For HfSnO4 (R-3m), the pressure is changed until the density is 9.282 g/cm³, within 0.010 g/cm³. All runs are done with vdW-DF-cx in SIESTA. Only the values 0, 2.5, 5 and 7.5 GPa can be sampled in the calculations.

At 0 GPa, the first run gives 8.993 g/cm³. The value so far is too low. We know that pressure raises the density. The next run therefore used 5 GPa. It gave 9.181 g/cm³. From a straight line through the last two points, the target lies at about 7.7 GPa. The run at 7.5 GPa gives 9.277 g/cm³. This is within the tolerance of the target. The search ends here.